# Selecting among crystals that contain tantalum by formation energy

Which of 9 crystals that contain tantalum has a formation energy of -2.4488 eV/atom, within 0.1000 eV/atom? Calculations in VASP with SCAN+rVV10 answer this, one candidate after another.

The following table lists the volume per atom of the candidates. Each value is taken from earlier calculations.

```
candidate  structure  volume per atom (Å³)
LiTaSe3          R3c                 21.75
Ta3Nb          Fm-3m                 17.54
Ta2O5           Cmmm                 13.68
Ti3TaSi8        C222                 14.00
LaTaSn2O6      Fm-3m                 15.74
Ti2TaW5       I4/mmm                 15.72
TiTaPb2O6     P4/mmm                 12.71
TaNb2W5       I4/mmm                 16.24
Ta2Se5          Cmmm                 27.82
```

Among crystals that contain tantalum, a larger volume per atom mostly goes with a higher formation energy. Earlier results show this. We use it to choose the next candidate.

Ta3Nb is the first candidate. It gives a formation energy of 0.0000 eV/atom.

The value lies above the target. So the next candidate should have a smaller volume per atom. We take TiTaPb2O6, whose volume per atom is 12.71 Å³. The result is -2.4599 eV/atom.

The value meets the target of -2.4488 eV/atom. The search ends with this crystal.